Target: a volume per atom of 14.235 Å³ (within 0.070 Å³) for Ta3NbSi4 (Pmmm). The pressure is varied and each setting is calculated with r2SCAN in the unnamed code. Calculations are available only at 0, 5, 10 and 20 GPa.

First run: 0 GPa, giving 15.688 Å³. The current result is too high, and pressure lowers the volume per atom. The search therefore moves to 5 GPa. This gives 15.255 Å³. A straight line through the last two runs reaches the target at about 16.8 GPa. The nearest available setting, 20 GPa, gives 14.254 Å³. This is within the tolerance of the target, and the search ends after three runs.